Which of 15 crystals that contain lithium reaches a minimum direct gap of 3.65 eV, within 0.20 eV? Each candidate is calculated in turn with LAK in VASP 6.6.1. The crystal structures had been relaxed beforehand with PBE.

For all candidates, the mean atomic mass is known in advance:

| candidate | structure | mean atomic mass (u) |
|---|---|---|
| Li2TaNbSe6 | R3 | 76 |
| Li2TaNbO6 | Pmm2 | 38 |
| Li2NbSbO6 | R3 | 32 |
| LiInTeSe | P3m1 | 82 |
| Li2O | Pn-3m | 10 |
| Li4I3Cl | Pm-3m | 55 |
| Li2TaNbS6 | R3 | 48 |
| LiInTe2 | I-42d | 94 |
| LiYTeO | P3m1 | 60 |
| Li2GePbS4 | C2/m | 53 |
| RbLiCu2Te2 | P-3m1 | 79 |
| Li2TaNbO6 | R3 | 38 |
| LiNbZnO4 | P4_322 | 33 |
| Li4H3IO3 | P2_1/m | 19 |
| Li4H3BrO3 | P2_1/m | 14 |

Since earlier results for crystals that contain lithium mostly pair a higher mean atomic mass with a smaller minimum direct gap, the search is steered accordingly.

Starting with LiInTe2, the result is 2.06 eV.

This result is too low, so a crystal with a lower mean atomic mass is taken next: Li2TaNbSe6, with a mean atomic mass of 76 u. It gives 0.69 eV.

Contrary to the rule of thumb, Li2TaNbSe6 lies further from the target, which shows that the mean atomic mass does not decide alone. The search continues. Since the result is too low, Li2NbSbO6 is taken next, with its lower mean atomic mass of 32 u. It gives 3.67 eV.

The result meets the target of 3.65 eV within the tolerance, so this is the crystal sought.